MnB2 (R-3m): finding the share of Mn replaced by W that gives the wanted density of states near the Fermi level

At what share of Mn replaced by W does the density of states near the Fermi level of MnB2 (R-3m) reach 0.265 states/eV per atom, within 0.008 states/eV per atom? We answer this with r2SCAN calculations in GPAW 26.7.0. Pick from 0, 50, 75 and 100 %. Those are the only settings we can run.

First run: at 50 %, we get 0.319 states/eV per atom. The result is too high. To see which way to go, we need a second run. At 75 % we get 0.288 states/eV per atom.

The linear estimate from the last two runs is about 94 %. The nearest setting is 100 %. There we get 0.268 states/eV per atom. That falls within the tolerance. We are done after three runs.